Problem: which of 9 crystals that contain sodium has a Young's modulus of 42.2 GPa, to within 0.4 GPa? We calculate the Young's modulus with PBEsol+D3(BJ) in SIESTA 5.4.2, one candidate at a time.

Before starting, it helps to collect what earlier calculations tell us about the volume per atom of each candidate:

```
candidate         structure  volume per atom (Å³)
Na2BrCl              P4/mmm                22.853
Na4Br3Cl              Pm-3m                23.755
NaCl              rock salt                20.944
NaAgAu2F8              I422                13.714
NaCdF3     cubic perovskite                16.350
Na4BrCl3              Pm-3m                21.914
NaBr              rock salt                24.549
NaLi3O2               Pn-3m                 9.600
Na5Li3Te4             P-43m                26.978
```

Earlier results for crystals that contain sodium show that those with a larger volume per atom mostly have a lower Young's modulus. We use this to decide which candidate to try next. Starting with NaLi3O2, we find a Young's modulus of 72.2 GPa. The value exceeds the target. Next is NaBr, with a larger volume per atom, namely 24.549 Å³. The calculation gives 37.7 GPa. Fitting a straight line to the last two results points to a volume per atom of about 22.599 Å³. The nearest candidate left is Na2BrCl with 22.853 Å³, and we find 42.4 GPa. This is the crystal that meets the target of 42.2 GPa, so the search is complete.